### A target Debye temperature among crystals of space group P4/mmm

The search covers 16 crystals of space group P4/mmm and stops at one whose Debye temperature is 731.0 K, within 20.0 K. Calculations use PET-OMat-S in UPET 0.3.1, one candidate per run.

The table below collects the mean nearest-neighbour distance of all candidates, as obtained in earlier calculations.

```
candidate	mean nearest-neighbour distance (Å)
PbSnS2	2.9645
HfTiV2C2N2	2.0777
FeRu	2.5774
ZrTi3Nb2N6	2.1294
K2FeAuH6	1.9244
Zr2ZnPd	2.8955
V2SiN	2.2731
LiBi	3.2077
HfTiC2	2.2470
Fe4Ni2PdPt	2.5958
CoRuSi2	2.4580
Co2Ni9Pt	2.4746
TiMo3	2.7333
CsHg4As3	2.9458
NbPtSi2	2.6806
FeNi	2.5026
```

Earlier results for crystals of space group P4/mmm show that those with a larger mean nearest-neighbour distance mostly have a lower Debye temperature. The search uses this to choose the next candidate.

The first candidate is FeNi, with a Debye temperature of 469.8 K. To raise the result, the search moves to a smaller mean nearest-neighbour distance, choosing HfTiV2C2N2 (2.0777 Å). Its result is 728.6 K. This crystal is the one that was looked for, and the search ends after two runs.